Calculations with rev-vdW-DF2 in VASP are used to find the pressure at which the density of TaPtSe4 (P2/m) equals 8.47 g/cm³ to within 0.02 g/cm³. No settings other than 0, 0.5, 1 and 2 GPa can be run.

A first run at 2 GPa gives a value of 8.92 g/cm³. Status: the value is too high. It is known that pressure raises the density. Setting 1 GPa lies on the side this indicates, and its result is 8.72 g/cm³.

A straight line through the last two runs reaches the target at about −0.25 GPa. The nearest available setting, 0 GPa, gives 8.48 g/cm³. This meets the target: at 0 GPa the value is 8.48 g/cm³, after three runs.